### Which of the crystals of space group P4/nmm has the wanted maximum atomic spin moment

The maximum atomic spin moment of 11 crystals of space group P4/nmm is not yet known. One with 1.97 μB, within 0.10 μB, is wanted. They are calculated one at a time with PBEsol in VASP 6.6.1. The mean nearest-neighbour distance of each candidate is known from earlier calculations. The table lists it.

| candidate | mean nearest-neighbour distance (Å) |
|---|---|
| MnInNiCu | 2.588 |
| Ca2FeClO3 | 2.167 |
| FeRu | 2.494 |
| KMnSb | 2.957 |
| NiRuGe | 2.397 |
| KMnAs | 2.758 |
| KMnBi | 3.034 |
| FeNi | 2.442 |
| MnFe | 2.382 |
| CrFe | 2.419 |
| VNiPt | 2.391 |

Earlier results for crystals of space group P4/nmm show that a larger mean nearest-neighbour distance mostly goes with a larger maximum atomic spin moment. This guides the choice among the candidates.

FeRu goes first and gives 2.25 μB.

The result lies above the target. Next is FeNi, with a smaller mean nearest-neighbour distance of 2.442 Å. It gives 2.36 μB.

This is a step away from the target, contrary to the rule of thumb. The mean nearest-neighbour distance of FeNi did not predict it well. The search continues. As the result exceeds the target, we turned to VNiPt, whose mean nearest-neighbour distance is smaller (2.391 Å). The calculated value is 0.51 μB.

The value is too low. So the next pick is CrFe, whose mean nearest-neighbour distance is larger, at 2.419 Å. It gives 1.91 μB.

This crystal meets the target of 1.97 μB. The search stops here.